The question here is which of 14 crystals that contain aluminium has an elastic constant C11 of 112.54 GPa, within 10.00 GPa. The elastic constant C11 is calculated with PET-OMat-S+D3(BJ) in UPET 0.3.1, one candidate at a time.

We begin from the formation energy of each candidate, known from earlier calculations and shown in the table below.

| candidate | formation energy (eV/atom) |
|---|---|
| AlIn2As2P (I-4m2) | -0.246 |
| Ti2AlNi2P (R3m) | -0.678 |
| AlInP2 (P-4m2) | -0.368 |
| AlN (zinc blende) | -1.535 |
| Al4AsP3 (R3m) | -0.530 |
| AlAgHg2Te4 (I-42m) | -0.176 |
| YSc4Al2N7 (R3m) | -1.799 |
| ScAl2InN4 (P4/mmm) | -0.974 |
| Al5Sb2P3 (I-4m2) | -0.310 |
| AlGa4As3P2 (R3m) | -0.352 |
| Al2CuAgTe4 (I-42m) | -0.242 |
| Al2GaSbP2 (P3m1) | -0.288 |
| AlGaIn2Se3S (P3m1) | -0.542 |
| AlGaIn2P4 (P-4m2) | -0.325 |

The choice is guided by a trend seen in earlier results for crystals that contain aluminium: a higher formation energy mostly comes with a lower elastic constant C11. The first candidate is AlN, and its elastic constant C11 comes out as 297.24 GPa. Being above the target, this points to a higher formation energy, so we try Ti2AlNi2P at -0.678 eV/atom. It yields 259.97 GPa. Since the result is too high, we move to Al2CuAgTe4, whose formation energy of -0.242 eV/atom is higher. Its result is 66.13 GPa. A linear estimate from the last two results suggests a formation energy near -0.346 eV/atom. The closest remaining candidate is AlGa4As3P2, at -0.352 eV/atom, which yields 137.77 GPa. A straight line through the last two results puts the target at a formation energy of about -0.313 eV/atom. Of the remaining candidates, Al5Sb2P3 comes nearest with -0.310 eV/atom, and it gives 127.44 GPa. The result is too high. Following the rule of thumb, we pick AlIn2As2P, which has a higher formation energy of -0.246 eV/atom, and obtain 110.87 GPa. This is the crystal we wanted, and the search ended after six runs.